Selecting a crystal from crystals that contain lithium by its maximum zone-centre phonon frequency without LO shift

The aim is to find, among 11 crystals that contain lithium, a crystal with a maximum zone-centre phonon frequency without LO shift of 668.0 cm⁻¹, accepted within 20.0 cm⁻¹. Each candidate is calculated separately with MACE-MPA-0, using MACE. Previous calculations have determined the mean nearest-neighbour distance of each candidate. These values are collected in the table below.

| candidate | mean nearest-neighbour distance (Å) |
|---|---|
| Li9Pb4 (P6_3/mmc) | 2.870 |
| LiCrRu2 (Heusler) | 2.519 |
| LiBSe2 (R3m) | 2.137 |
| Li4AlAgPd2 (R-3m) | 2.588 |
| Li2BiPO6 (R3) | 1.849 |
| NaLiTa2O6 (R32) | 2.041 |
| Li3Ag3SbAs (P3m1) | 2.673 |
| NaLiY2Se4 (C2/m) | 2.894 |
| Li2AgAs (Cmcm) | 2.618 |
| Li7AgO4 (R-3m) | 1.862 |
| CaLi4N2 (I4_1/amd) | 2.021 |

The choice of candidates is guided by earlier results for crystals that contain lithium: there, a larger mean nearest-neighbour distance mostly comes with a lower maximum zone-centre phonon frequency without LO shift.

The first calculation is for NaLiTa2O6. Its maximum zone-centre phonon frequency without LO shift comes out as 919.5 cm⁻¹. To bring the value down, the next candidate should have a larger mean nearest-neighbour distance. The choice is LiCrRu2, at 2.519 Å, which gives 420.1 cm⁻¹. Since the value is too low, a candidate with a smaller mean nearest-neighbour distance is chosen next. This is LiBSe2, whose mean nearest-neighbour distance is 2.137 Å, and its result is 663.9 cm⁻¹. This crystal is the one that was looked for, so the search ends here.